# The share of Zr replaced by Ti at which Zr3HfO8 (I-42m) attains a chosen lattice parameter a

Using UPET with PET-OMAD-S, we looked for the share of Zr replaced by Ti at which Zr3HfO8 (I-42m) attains a lattice parameter a of 5.051 Å, accepting results within 0.010 Å. Runs are available at 0, 33.3, 66.7 and 100 % and at no other settings.

Beginning at 100 %, we find 4.825 Å.

Because the first run was already at a limit of the range and came out too low, the remaining choices all fall on one side. 66.7 % was next in line and produced 4.929 Å.

The linear estimate based on the last two runs is about 28 %. Running at 33.3 %, the nearest setting on offer, gives 5.006 Å.

From a straight line through the last pair of results, the target should be reached near 14 %. The nearest setting available to us is 0 %, and it yields 5.057 Å.

The run at 0 % gives 5.057 Å, which meets the target, so we stop here after four runs.

We list the complete sequence of runs below, from first to last.

```
share replaced (%)	a (Å)
100	4.825
66.7	4.929
33.3	5.006
0	5.057
```